At which share of Sn replaced by In does the density of states near the Fermi level of SiGe3Sn2 (P3m1) reach 0.098 states/eV per atom, within 0.005 states/eV per atom? Calculations with LDA in CP2K answer this. The calculations can be done at 0, 5.56, 12.5 and 25 % only.

The first run, at 25 %, gives 0.166 states/eV per atom. The search started from an extreme setting. That run gave a value that was too high. All remaining settings therefore lie on one side. The next choice was 5.56 %, which gave 0.095 states/eV per atom. The value falls within the tolerance. The search took two runs in all. The runs suggest, by interpolation, that 0.098 states/eV per atom is reached exactly at about 6.38 %.